Suppose we need the density of AlGa3In2N6 (P3m1) to be 5.929 g/cm³, within 0.010 g/cm³. Calculations with PET-MAD-S 1.6 in UPET tell us which biaxial strain in the (11-20) plane achieves this. Calculations are available only at the following settings: -1.6, -0.8, 0, +0.8 and +1.6 %.

A first calculation at 0 % yields 6.053 g/cm³. With the result too high, we can rely on a simple physical fact: stretching a crystal usually lowers its density. The setting that this suggests next is +0.8 %, and it gives 5.992 g/cm³. Drawing a straight line through the two most recent results, the target lies at roughly +1.63 %. At the nearest setting, +1.6 %, the result is 5.929 g/cm³. That is close enough to the target of 5.929 g/cm³, and the search stops.